**On the biaxial strain in the (10-10) plane required for a target in-plane stress in TeO3 (R-3c)**

Calculations with PBEsol in the unnamed plane-wave code serve to establish the biaxial strain in the (10-10) plane at which TeO3 (R-3c) attains an in-plane stress of 2.3 GPa, within 0.4 GPa. The available runs are restricted to the settings -1.6, -0.8, +0.8 and +1.6 %.

A first calculation at −1.6 % gives −4.4 GPa. As the current value is too low and more stretching needs more tensile stress, the search moves to −0.8 %. The result there is −2.2 GPa.

A linear estimate from the last two runs places the target near +0.84 %. The closest setting available, +0.8 %, yields 2.1 GPa. The result agrees with the target of 2.3 GPa within the tolerance, so no further run is needed.